At which pressure does the volume per atom of B2AsN (P-4m2) reach 9.305 Å³, to within 0.020 Å³? Calculations with PBEsol in GPAW answer this. No setting other than 0, 3, 6 and 9 GPa can be run.

The search begins at 0 GPa, which gives 9.438 Å³.

3 GPa is tried next because the value so far is too high and pressure lowers the volume per atom. The result is 9.306 Å³.

That is within the tolerance, so the search ends here.